Finding the biaxial strain in the (0001) plane that gives PdS (NiAs type) the wanted volume per atom

At which biaxial strain in the (0001) plane does the volume per atom of PdS (NiAs type) come to 15.59 Å³, within 0.03 Å³? Calculations with LDA in Quantum ESPRESSO 7.5 answer this. Keep in mind that calculations are possible at -2, -1, 0, +1 and +2 % only.

We start at 0 % and obtain 15.43 Å³. So far the result is too low, and it is known that stretching a crystal usually gives it more volume. The search therefore continues with +2 % and obtains 15.73 Å³. The last two runs, joined by a straight line, point to about +1.1 %. At +1 %, the nearest setting available, the result is 15.58 Å³. That is close enough to 15.59 Å³ to lie within the tolerance, so the search stops after three runs.

In the table that follows, the runs described above are given in the same order as they were run.

```
strain (%)  volume per atom (Å³)
0                          15.43
2                          15.73
1                          15.58
```